### Biaxial strain in the (0001) plane as a control on the volume per atom of HfNb2CN2 (P3m1)

Goal: a volume per atom of 10.67 Å³ for HfNb2CN2 (P3m1), within 0.02 Å³, by choice of biaxial strain in the (0001) plane. The runs are done with LDA in Quantum ESPRESSO. The calculations can be set up for the following settings and no others: -1.5, 0, +1.5 and +3 %.

The first run, at 0 %, gives 10.80 Å³.

It is known that stretching a crystal usually gives it more volume. The value so far is too high, so the next run uses −1.5 %, with a result of 10.66 Å³. This falls within the tolerance. The search is complete after two runs.